Tuning the lattice parameter a of Au3PtSn2Bi2 (P3m1) by pressure

At which pressure does Au3PtSn2Bi2 (P3m1) have a lattice parameter a of 4.4246 Å? Tolerance 0.0020 Å. Runs use PBE in the unnamed plane-wave code. Settings are limited to 0, 0.5, 1 and 2 GPa. Other values cannot be run.

Run 1, at 0 GPa, gives 4.4637 Å.
The result is too high. From physics, pressure usually shortens the lattice parameters. So the search goes to 1 GPa. It gives 4.4435 Å.
A line through the last two points hits the target near 1.94 GPa. Closest option is 2 GPa. Got 4.4249 Å.
Close enough to 4.4246 Å. Search done after three runs.